### A search among crystals of two elements for a chosen minimum direct gap

This search looks among 12 crystals of two elements for a minimum direct gap of 5.2 eV within 0.2 eV. Candidates are taken one by one, and each is calculated with LDA in VASP 6.6.1. The crystal structures used here had been relaxed beforehand with PBE. We already have the mean atomic mass for each crystal, as follows.

| candidate | structure | mean atomic mass (u) |
|---|---|---|
| TlI | rock salt | 165.64 |
| ZrO2 | Pca2_1 | 41.07 |
| SiO2 | P4_32_12 | 20.03 |
| GeTe | R3m | 100.11 |
| SnO2 | Pbcn | 50.24 |
| Zr3N4 | Fd-3m | 47.10 |
| BeSe | wurtzite | 43.99 |
| Y2O3 | P2_1/m | 45.16 |
| Hf3N4 | Fd-3m | 84.50 |
| SiO2 | I4/mmm | 20.03 |
| GeO2 | I4/mmm | 34.88 |
| Ta2O5 | Cmmm | 63.13 |

For crystals of two elements, earlier results suggest that the minimum direct gap is mostly smaller where the mean atomic mass is higher. We use this as a guide.

Y2O3 is the first candidate. Its result is 2.7 eV. Since the result is below the target, the next candidate should have a lower mean atomic mass. We choose SiO2 (P4_32_12) (20.03 u), which gives 5.2 eV. With this result inside the tolerance, the search stops here, after two runs.